Objective: one of 10 crystals of space group P4/mbm with a density of states near the Fermi level of 0.73 states/eV per atom, to within 0.02 states/eV per atom. Method: PBE in Quantum ESPRESSO, one candidate per run.

For each candidate, the volume per atom is available from earlier calculations and is given in the table below.

```
candidate  volume per atom (Å³)
LiSc2Ga2                   19.5
Zr2CrB2                    13.1
La3Si2                     28.0
Hf2Ni2Sn                   17.0
Sc2InNi2                   17.2
V3B2                        9.9
Nb3B2                      12.7
Sr2Pb3                     35.7
Hf2AlNi2                   16.2
La2InNi2                   22.9
```

Earlier results for crystals of space group P4/mbm show that a larger volume per atom mostly accompanies a higher density of states near the Fermi level. This trend guides the choice of candidates.

For Sc2InNi2, the first candidate, the calculated density of states near the Fermi level is 0.63 states/eV per atom. The result is too low. Next is a crystal with a larger volume per atom: LiSc2Ga2, with 19.5 Å³. It gives 0.74 states/eV per atom. This is the crystal that was sought, and the search ends.